Which of 11 crystals that contain selenium has a band gap of 1.77 eV, within 0.07 eV? The band gap is calculated for one candidate at a time with LDA in GPAW 26.7.0. The crystal structures had been relaxed beforehand with a different method, r2SCAN.

The mean atomic mass of every candidate is already known. The table lists it.

```
candidate	structure	mean atomic mass (u)
ZnSe	P6_3mc	72
Zn6Te5Se	Cmmm	92
SnPbSeS	P4/mmm	109
BeSe	NiAs type	44
Na6ZnSe3S	P6_3mc	43
Mg2SeS	R-3m	40
Cs4SeS	R-3m	107
Pb2TeSe	Pm	155
GaCuSe2	I-42d	73
CdHg2SeS2	Cmc2_1	109
Mg2SeS	Pmmn	40
```

Among crystals that contain selenium, a higher mean atomic mass has in earlier results mostly gone together with a smaller band gap. The search draws on this tendency.

1. The first candidate is Pb2TeSe. Its band gap comes out as 0.42 eV.
2. Too low a result points to a crystal with a lower mean atomic mass. The choice is Cs4SeS, with 107 u. It yields 1.60 eV.
3. Through the two latest results we draw a straight line, which meets the target near a mean atomic mass of 100 u. We take Zn6Te5Se, with 92 u, and obtain 0.00 eV.
4. The result for Zn6Te5Se moved away from the target, against the rule of thumb. The mean atomic mass is evidently not all that counts. The search continues. Since the value is too low, the next candidate should have a lower mean atomic mass. For Mg2SeS (R-3m) (40 u), the result is 1.79 eV.

The tolerance is satisfied. The search ends with this crystal.